The question is at which share of C replaced by Ge the mean nearest-neighbour distance of SiC (wurtzite) reaches 2.4007 Å, within 0.0300 Å. I answered it with PBEsol calculations in the unnamed code. Only the following settings are available for the runs: 0, 16.7, 50, 83.3 and 100 %.

The first run, at 0 %, gives 1.8833 Å. The first run already used the setting at the end of the range, and the value came out too low. That leaves only the settings on one side to try, so the next run was 16.7 %. It gave 1.9352 Å. Right direction, not far enough yet. The run at 50 % gives 2.0273 Å. The last step helped but fell short, so the next run goes further, to 100 %. The result is 2.3937 Å. That is within the tolerance, so the search stops here.